# Tuning the band gap of Al4SeC2S (I-4) by shear strain between [100] and [001]

The aim of this series is to determine at which shear strain between [100] and [001] the band gap of Al4SeC2S (I-4) reaches 1.393 eV, within 0.007 eV. Calculations with LDA in GPAW are used to answer this. Prior to these calculations, the crystal structures had been relaxed with r2SCAN. The runs are restricted to 0, +1.8, +3.6 and +5.4 %, and no other settings are available.

The initial run was made at 0 % and produced 1.412 eV.

The first run used the setting at one end of the range, and its value came out too high. That leaves only the settings on one side, so +3.6 % is tried next. It gives 1.313 eV.

The target lies between the results at 0 % and +3.6 %, so the next run was made at +1.8 %, which lies between them. It gave 1.379 eV.

Although the target of 1.393 eV lies between the results of the neighbouring settings 0 % and +1.8 %, neither result is within the tolerance, and the search concludes here. The closest is +1.8 %, with 1.379 eV. A linear estimate between the two results puts the target near +1.0 %.